Among 11 crystals that contain sulfur, a crystal with a minimum direct gap of 1.56 eV ± 0.10 eV is sought. Candidates are calculated one after another using the unnamed code at the r2SCAN+SOC level. The mean atomic mass of each candidate is already known and is listed below.

| candidate | mean atomic mass (u) |
|---|---|
| Mg3SeS2 (Imm2) | 36.0 |
| Ca3SiS (P3m1) | 36.1 |
| AgCSN (R3m) | 41.5 |
| ZnCd2S3 (P3m1) | 64.4 |
| CdS (wurtzite) | 72.2 |
| SnS (rock salt) | 75.4 |
| FeS2 (Pnnm) | 40.0 |
| Zn4SeS3 (P3m1) | 54.6 |
| BeCu2SiSeS3 (Cm) | 42.4 |
| Cu2ZnSnS4 (I-4) | 54.9 |
| Cu2ZnSnS4 (P-42c) | 54.9 |

Among crystals that contain sulfur, a higher mean atomic mass has mostly been found together with a smaller minimum direct gap in earlier results, and the search is guided accordingly.

Cu2ZnSnS4 (I-4) was calculated first and yielded 0.47 eV.

As the last result is too low, FeS2, with a lower mean atomic mass (40.0 u), was calculated next and gave 1.63 eV.

This crystal reproduces 1.56 eV within the tolerance and is therefore the one that was looked for.